The question now is at which biaxial strain in the (001) plane the minimum direct gap of CsKY2Cd2N4 (I-42m) reaches 1.20 eV, to within 0.01 eV. I answer it with WC calculations in SIESTA 5.4.2. These values rest on structures that had already been relaxed, using PBEsol rather than the present method. Keep in mind that the only settings I am able to compute are -1.6, -0.8, 0, +0.8 and +1.6 %.

The first run, at 0 %, gives 1.16 eV. That is too low, and a single run does not tell me which way to go, so I try +1.6 % next. This gives 1.07 eV.

The linear estimate from the last two runs is about -0.71 %. The nearest setting I can use is -0.8 %, and there I obtain 1.20 eV. That meets the target 1.20 eV within the tolerance, and I stop.